### Progress report: searching crystals of four elements for a chosen maximum zone-centre phonon frequency without LO shift

Which of the 14 crystals of four elements reaches a maximum zone-centre phonon frequency without LO shift of 155.90 cm⁻¹, within 30.00 cm⁻¹? We answer this by calculating candidates one at a time with PET-MAD-S 1.6 in UPET. We start from the mean nearest-neighbour distance of each candidate, which earlier calculations provide:

```
candidate            mean nearest-neighbour distance (Å)
InBSbN (Pmm2)                                      1.975
LiIn3Sb2Te2 (P-4m2)                                2.795
Ba3HfSn2O9 (P-3m1)                                 2.240
Ba2YTaF12 (C222)                                   2.139
BaTiAg2Se4 (I222)                                  2.577
Sc2AlInN4 (I-4m2)                                  2.129
Zr2Pb2N3F3 (Pmmm)                                  2.265
ZrSi2Ge3N8 (C2)                                    1.775
LiInAsCl (P-6m2)                                   2.529
BaLaAuSi3 (Amm2)                                   2.699
ZrTi2Cd2Sn2 (Fmmm)                                 2.849
GeBi2Te2Se2 (R3m)                                  2.897
Zn2Cd2SeS3 (P3m1)                                  2.401
Al2GaIn2Sb5 (R3m)                                  2.707
```

Earlier results for crystals of four elements show that those with a larger mean nearest-neighbour distance mostly have a lower maximum zone-centre phonon frequency without LO shift. We use this to guide the choice of candidates. The first candidate is BaLaAuSi3, and its maximum zone-centre phonon frequency without LO shift comes out as 435.62 cm⁻¹. That is too high, so the next candidate should have a larger mean nearest-neighbour distance. We chose GeBi2Te2Se2, whose mean nearest-neighbour distance is 2.897 Å, and it gives 172.51 cm⁻¹. This crystal is the one we were looking for, so the search stops here.